## Finding the pressure that gives KLaTi2O6 (Amm2) its desired lattice parameter b

The aim here is to find the pressure at which KLaTi2O6 (Amm2) attains a lattice parameter b of 5.555 Å, to within 0.007 Å. The answer comes from calculations with PBE, run in Quantum ESPRESSO. Within this study, a crystal can be computed at 0, 2, 4 and 8 GPa only.

A first calculation at 0 GPa yields 5.577 Å. It is well established that pressure usually shortens the lattice parameters. As the current result was too high, the setting 4 GPa was the sensible next choice, and it returned 5.514 Å. A linear estimate from the two most recent results points to roughly 1.4 GPa. The closest setting that can be used is 2 GPa, and it yields 5.543 Å. Between the neighbouring settings 0 GPa and 2 GPa, the results straddle 5.555 Å, and neither is close enough to count as a success. Of the two, 2 GPa comes nearer, giving 5.543 Å. A linear estimate places the target at roughly 1.3 GPa.